We look for a minimum direct gap of 4.6 eV, within 0.1 eV, among 12 crystals of four elements. The minimum direct gap is calculated with PBEsol in the unnamed code, one candidate at a time.

Here is the formation energy of each candidate, as found in earlier calculations.

| candidate | formation energy (eV/atom) |
|---|---|
| Al2InBN4 (Cm) | −0.7409 |
| LuAgAs4O12 (P-1) | −1.3766 |
| PtSn3SeS7 (R3m) | −0.4416 |
| LaIn2BiO6 (R32) | −1.9234 |
| ZrHf2SnO8 (Pmm2) | −3.0307 |
| NaLiGa2Se4 (C222_1) | −0.8081 |
| Ba3HfTi2O9 (Cmm2) | −3.2898 |
| LaYAl2O6 (R32) | −3.3847 |
| KLuMgH6 (P3m1) | −0.2447 |
| LiCuBrCl (P3m1) | −1.0310 |
| B5SbAs3P (R3m) | 0.0314 |
| ScZnInO4 (R3m) | −2.2316 |

Among crystals of four elements, a higher formation energy mostly goes with a smaller minimum direct gap, according to earlier results. That helps us pick the next candidate.

First up is LiCuBrCl, with a minimum direct gap of 1.3 eV. We are below the target. So we look for a lower formation energy. LaYAl2O6, at −3.3847 eV/atom, gives 4.6 eV. So the search ends here, after two runs. This is the crystal we wanted.